Task: among 9 crystals that contain cadmium, find one with a formation energy of −0.53 eV/atom, within 0.07 eV/atom. Each candidate is calculated in turn with MACE-MPA-0+D3(BJ) in MACE 0.3.16.

The table below gives the mean nearest-neighbour distance for each candidate. The values come from earlier calculations.

| candidate | mean nearest-neighbour distance (Å) |
|---|---|
| Zn5CdSe2S4 (P3m1) | 2.36 |
| In2CdSe3S (P1) | 2.56 |
| MgCdS2 (P3m1) | 2.47 |
| CdHgTeSe (P3m1) | 2.71 |
| CaCdSn2O6 (R3) | 2.11 |
| CdHgS2 (F-43m) | 2.55 |
| Sc2CdSnO6 (P-6m2) | 2.06 |
| In2CdSe4 (I-4) | 2.63 |
| Zn4Cd4Te7S (Cm) | 2.63 |

The rule for crystals that contain cadmium is simple. A larger mean nearest-neighbour distance mostly comes with a higher formation energy. So mean nearest-neighbour distance guides the search.

1. First candidate: Zn4Cd4Te7S. Result: −0.38 eV/atom.
2. The value is too high. A smaller mean nearest-neighbour distance should help, so we try In2CdSe3S (2.56 Å). It gives −0.59 eV/atom.

This is the crystal we were looking for.